A series of PET-OMat-S+D3(BJ) calculations with UPET was used to identify the biaxial strain in the (001) plane at which the mean nearest-neighbour distance of InCuF4 (C2/m) comes to 2.070 Å, within 0.002 Å. Calculations are available only at the following settings: -2.4, -1.6, -0.8 and 0 %.

The first run, at 0 %, gives 2.057 Å. A value below the target at the limiting setting restricted the search to the settings on the opposite side. Accordingly, -0.8 % was chosen for the second run, and it gave 2.066 Å.

Continuing in the same direction, the calculation at -1.6 % gives 2.076 Å. The search ends without a setting that meets the tolerance. The target of 2.070 Å falls between the results obtained at -1.6 % and -0.8 %, which are adjacent among the available settings. The nearest value, 2.066 Å, belongs to -0.8 %. A straight line between the two results would reach the target at about -1.12 %.